Problem: find the share of Bi replaced by As for which the bulk modulus of BaMg2Bi2 (P-3m1) is 46.4 GPa, within 0.7 GPa. Method: calculations with PET-OMAD-S, carried out in UPET 0.3.1. Runs are possible at 0, 25, 50, 75 and 100 % and at no other setting.

A first run is made at 50 %, and it gives 38.7 GPa. The value lies below the target, but from one run we cannot tell which way to move. A run at 100 % gives 46.8 GPa. No more runs are needed, since this result is within the tolerance of the target.